At which biaxial strain in the (110) plane would the volume per atom of Pt (fcc) come to 15.336 Å³, within 0.008 Å³? We answered this with r2SCAN runs in the unnamed plane-wave code. The available runs covered -0.5, 0, +0.5 and +1 % and no other settings.

The search began at 0 %, with a result of 15.287 Å³. The value was too low. Since stretching a crystal usually gives it more volume, the next run used +0.5 %, which gave 15.342 Å³. That result lay close enough to the target of 15.336 Å³, so no further runs were made.